Search among films that contain aluminium for a target surface energy

Among 12 films that contain aluminium, a crystal with a surface energy of 1.255 J/m², to within 0.030 J/m², was sought. Candidates were calculated one after another with HSE06, using VASP 6.6.1. For each candidate, the mean nearest-neighbour distance obtained in earlier calculations is listed in the table that follows.

| candidate | crystal structure | film | mean nearest-neighbour distance (Å) |
|---|---|---|---|
| AlCdAsSe(11-20) | R3m | 6.2 Å | 2.4510 |
| AlBPN(11-20) | P3m1 | 9.5 Å | 1.7119 |
| Al3Ga3Sb2As3P(010) | Cm | 6.1 Å | 2.4526 |
| AlInAs2(11-20) | P3m1 | 12.4 Å | 2.4886 |
| Al2AsP(100) | Pmn2_1 | 3.9 Å | 2.3185 |
| CaAl2O4(010) | P2_1/m | 7.5 Å | 1.9288 |
| AlGa2As2P(010) | Imm2 | 11.9 Å | 2.3870 |
| Al2BAs3(010) | Imm2 | 11.4 Å | 2.2227 |
| Al4Sb2AsP(010) | Cm | 6.2 Å | 2.4484 |
| NbAlO4(010) | P2_12_12 | 4.9 Å | 1.8233 |
| AlBN2(11-20) | R3m | 8.5 Å | 1.5893 |
| AlInP2(110) | I-42d | 4.0 Å | 2.3434 |

Earlier results for films that contain aluminium showed that those with a larger mean nearest-neighbour distance mostly had a lower surface energy, and this guided the choice of candidates.

The first candidate was Al4Sb2AsP(010), whose surface energy came out as 0.735 J/m².

To raise the result, a candidate with a smaller mean nearest-neighbour distance was selected, namely CaAl2O4(010) (1.9288 Å). It gave 0.976 J/m².

The value lay below the target, so the search moved to a smaller mean nearest-neighbour distance. For AlBN2(11-20), with 1.5893 Å, the calculation gave 1.275 J/m².

The value agreed with the target of 1.255 J/m², so this crystal was taken as the one sought.